Task for HfSeS (P3m1): tune the number of layers until the band gap hits 0.47 eV, within 0.01 eV. All runs use LDA in PySCF. We take structures that were relaxed beforehand with PBE+D3(BJ), not with the method of these calculations. The only settings we can calculate are 1, 2, 3 and 4 layers.

We start at 3 layers and get 0.54 eV. The result lies above the target. To find out which way to go, we run at 2 layers and get 0.61 eV.

We reverse direction and run at 4 layers, since the last step goes the wrong way. Result: 0.47 eV. That is within the tolerance. The search takes three runs in total.